## Finding the share of Sc replaced by Al that gives ScInN2 (R3m) the wanted lattice parameter c

This memo tracks a search on ScInN2 (R3m). The share of Sc replaced by Al is varied until the lattice parameter c is 16.6008 Å within 0.0200 Å. All runs use PBEsol in the unnamed plane-wave code. The run grid is fixed at 0, 33.3, 66.7 and 100 %. Points between these settings cannot be run.

The first run is at 100 %. It gives 16.3897 Å. Run one was made at an extreme setting and came out too low. That leaves settings on one side only. 66.7 % is next, with a result of 16.4303 Å. The last step went the right way but not far enough. Next is 33.3 %, further on. It gives 16.5925 Å. This falls within the tolerance, and the search is done.